### Which thickness of a film with (11-20) faces brings LiGaTe2 (R3m) to the target electron affinity?

At which thickness of a film with (11-20) faces does the electron affinity of LiGaTe2 (R3m) come to 4.418 eV, within 0.020 eV? We answer this with PBE calculations in CP2K. The settings we can compute are limited to 6.6, 11, 15.4 and 19.8 Å.

The first run, at 11 Å, gives 4.171 eV. The result is too low, and with just one run the direction is unclear. We therefore try 15.4 Å, which gives 4.309 eV. The direction was right, the distance too short. A run further along at 19.8 Å gives 4.415 eV. With that, the result is within the tolerance and the search is done.